Which of 11 crystals of space group R3 that contain tin has an effective electron mass of 0.26 mₑ, within 0.02 mₑ? The effective electron mass is calculated for one candidate at a time with r2SCAN in VASP. Earlier calculations provide the band gap for every candidate, as shown below.

| candidate | band gap (eV) |
|---|---|
| Sc2SnPbO6 | 2.787 |
| Mg2SiSnO6 | 4.361 |
| TiCd2SnO6 | 2.782 |
| CsKSnH6O6 | 4.291 |
| Si5Ge2SnC4 | 0.822 |
| LiSn2BiO6 | 2.582 |
| Si13Sn | 0.781 |
| CaCdSn2O6 | 2.508 |
| Zr3Sn3N8 | 1.484 |
| HfZn2SnO6 | 3.371 |
| ScAlSnPbO6 | 2.809 |

The choice is guided by earlier results for crystals of space group R3 that contain tin, in which the effective electron mass is mostly larger where the band gap is larger.

1. For LiSn2BiO6, the first candidate, the effective electron mass comes out as 0.77 mₑ.
2. The value is too high. Si5Ge2SnC4 is calculated next, because its band gap of 0.822 eV is smaller. The result is 0.37 mₑ.
3. Too high, so the search turns to a smaller band gap, choosing Si13Sn (0.781 eV), which gives 0.26 mₑ.

It is thus the crystal sought, found after three runs.